# A target formation energy among crystals that contain lead

The aim is to find, among 15 crystals that contain lead, a crystal whose formation energy is −2.351 eV/atom within 0.100 eV/atom. Each candidate is calculated in turn with r2SCAN in the unnamed plane-wave code. The table lists the volume per atom for each candidate, taken from earlier calculations.

```
candidate    structure  volume per atom (Å³)
Ca3PbSe4          Pmmm                 27.15
Ba3TaPb2O9      P4/mmm                 15.67
ZnPb3            Fm-3m                 27.84
MnPbO2            Cmcm                 17.83
ZrSn2Pb3O9        Cmmm                 13.85
SrTi2PbO6         Amm2                 12.27
BaSrZrPbO6        Pmm2                 14.96
Sn2Pb2N3F3        Pmmm                 14.64
ZnSiPb        P6_3/mmc                 21.52
K2ZnPbAs2        P-6m2                 31.51
HfTi2Pb3O9        Cmmm                 12.88
Ni6Pb2B          P-62m                 13.19
Zn3PbS4           P3m1                 22.62
Sn2Pb2Te3Se       Pmmm                 32.31
SrTi2PbO6        I-42m                 12.05
```

Among crystals that contain lead, a larger volume per atom mostly goes with a higher formation energy, according to earlier results. The choice of candidate follows this.

The first candidate is BaSrZrPbO6, and its formation energy comes out as −2.724 eV/atom.

The value falls short, so the next candidate has a larger volume per atom: MnPbO2 (17.83 Å³), giving −1.397 eV/atom.

The last two results, joined by a straight line, suggest a volume per atom of about 15.77 Å³. Among the remaining crystals, Ba3TaPb2O9 at 15.67 Å³ is closest. It gives −2.405 eV/atom.

Its result matches the target of −2.351 eV/atom within the tolerance, and the search stops after three runs.